**Searching films with (110) faces for a given ionisation energy**

We search 13 films with (110) faces for an ionisation energy of 4.76 eV, within 0.06 eV. The calculations use PW91 in Quantum ESPRESSO 7.5. One candidate is done at a time. The crystal structures were relaxed beforehand with a different method, PBEsol.

Earlier calculations give the band gap of each candidate:

| candidate | crystal structure | film | band gap (eV) |
|---|---|---|---|
| HfNF(110) | half-Heusler | 16.3 Å | 3.16 |
| Si3Ge2(110) | C2/m | 7.7 Å, H-capped | 1.49 |
| InAs(110) | zinc blende | 12.9 Å | 0.56 |
| SiGe(110) | zinc blende | 5.9 Å, H-capped | 1.54 |
| GaN(110) | zinc blende | 9.5 Å | 1.63 |
| HgS(110) | zinc blende | 10.4 Å | 0.50 |
| PbS(110) | rock salt | 12.5 Å | 1.06 |
| InP(110) | zinc blende | 6.2 Å | 0.59 |
| LiCl(110) | – | 7 Å, Li at the surface | 5.10 |
| GaSb(110) | zinc blende | 10.8 Å | 0.46 |
| YScN2(110) | P4/mmm | 4.7 Å | 0.38 |
| TlBr(110) | rock salt | 13.9 Å | 2.42 |
| LiAgCl2(110) | – | 7 Å, Ag at the surface | 2.03 |

Earlier results for films with (110) faces show a trend. Those with a larger band gap mostly have a higher ionisation energy. This guides the choice.

For PbS(110), the first candidate, the calculation gives 4.56 eV. The value falls short. The choice moves to a larger band gap: SiGe(110), at 1.54 eV. It gives 4.77 eV. This crystal matches the target 4.76 eV. The search stops after two runs.